## The effective hole mass across sheets that contain chlorine: finding a match

We search 10 sheets that contain chlorine for an effective hole mass of 2.0 mₑ, allowing a deviation of 0.1 mₑ. The calculations, one candidate at a time, use PBEsol in the unnamed plane-wave code. Before starting, we gather the minimum direct gap of each candidate from earlier calculations in the following table.

| candidate | minimum direct gap (eV) |
|---|---|
| Pb3ICl5 | 2.8 |
| Zr4BrN4Cl3 | 1.8 |
| Sn2BiPCl2 | 0.4 |
| RbNbCl6 | 2.2 |
| NbAgCl6 | 1.4 |
| Sn2PNCl2 | 0.6 |
| Sn3ICl5 | 2.2 |
| Sn2AsPCl2 | 1.5 |
| LiNbCl6 | 2.2 |
| Sn2SbPCl2 | 0.8 |

Earlier results for sheets that contain chlorine show that those with a larger minimum direct gap mostly have a larger effective hole mass, and we use this to guide the choice of candidates.

We start with NbAgCl6, whose effective hole mass comes out as 1.5 mₑ.

Because the value is below the target, we look for a larger minimum direct gap and take Zr4BrN4Cl3 (1.8 eV). Its result is 0.4 mₑ.

The result for Zr4BrN4Cl3 moved away from the target, against the rule of thumb, so the minimum direct gap is not all that counts. We continue the search. Since we are below the target, the next candidate should have a larger minimum direct gap. We choose Pb3ICl5, whose minimum direct gap is 2.8 eV, and get 2.1 mₑ.

The calculation for Pb3ICl5 gives 2.1 mₑ, within the tolerance, so we stop here after three runs.